Finding the biaxial strain in the (0001) plane that gives PbSbAsO6 (P312) a target volume per atom

Goal: a volume per atom of 14.41 Å³ (tolerance 0.02 Å³) for PbSbAsO6 (P312), by adjusting the biaxial strain in the (0001) plane. Method: PBE in VASP 6.6.1. In this setup, runs are possible only at -1, 0, +1 and +2 %.

I started at -1 % and obtained 14.10 Å³. So far the result is too low. It is known that stretching a crystal usually gives it more volume. On that basis I continued with 0 %, which gave 14.25 Å³. A straight line through the last two runs reaches the target at about +1.1 %. The nearest available setting is +1 %, which gave 14.40 Å³. The result lies within the tolerance of the target, so no further runs are needed.